The search covers 8 crystals of space group P3m1. The target is a volume per atom of 25.85 Å³ with a tolerance of 0.60 Å³, and each candidate is calculated singly with PBEsol in VASP.

The candidates and their known mean atomic masses are listed below.

```
candidate   mean atomic mass (u)
Ti4Ge2SnC3                    49
NbSi5C6                       25
Mg4TeSeS2                     46
In6PN5                        66
AlB3P2N2                      19
AuBiS2                       118
AlGa2SbP2                     58
AlBAs2                        47
```

In crystals of space group P3m1, the volume per atom has mostly increased with the mean atomic mass in earlier results. The search relies on this tendency when choosing candidates.

First, AlBAs2 is examined. Its volume per atom is 18.11 Å³. Since the result is too low, a candidate with a higher mean atomic mass is chosen. In6PN5 has a mean atomic mass of 66 u and gives 16.88 Å³. For In6PN5, the value moved the wrong way. The mean atomic mass alone does not determine the result. Further candidates are examined. Since the result is too low, a candidate with a higher mean atomic mass is chosen. AuBiS2 has a mean atomic mass of 118 u and gives 26.02 Å³. With this result the sought crystal is found. The search is complete.